Finding the right pressure for a target lattice parameter b of WSnSe4 (P2/m)

The question here: at what pressure does the lattice parameter b of WSnSe4 (P2/m) reach 3.508 Å, within 0.004 Å? We answer it with rev-vdW-DF2 calculations in VASP 6.6.1. Only the settings 0, 1, 2 and 4 GPa can actually be computed here.

Our first calculation is at 1 GPa, and it gives 3.564 Å. We are too high at the moment. Recall that pressure usually shortens the lattice parameters. Following that, we try 4 GPa next, which gives 3.506 Å. That is within the tolerance, so the search ends here after two runs. If we interpolate between the runs, the value hits 3.508 Å exactly at roughly 3.90 GPa.